The biaxial strain in the (001) plane at which the mean nearest-neighbour distance of HfO2 (P4_2/nmc) reaches 2.0260 Å, within 0.0020 Å, is sought by calculations with PBEsol in VASP. No settings other than -3, -2, -1 and 0 % can be used for runs.

The initial calculation is performed at 0 % and yields 2.0573 Å. Because stretching a crystal usually moves its atoms apart, and the value so far is too high, the search was moved to -2 %. A value of 2.0373 Å was found. A straight line through the last two runs reaches the target at about -3.1 %. The nearest available setting, -3 %, gives 2.0269 Å. The target of 2.0260 Å is thereby met within the tolerance. No further runs are needed.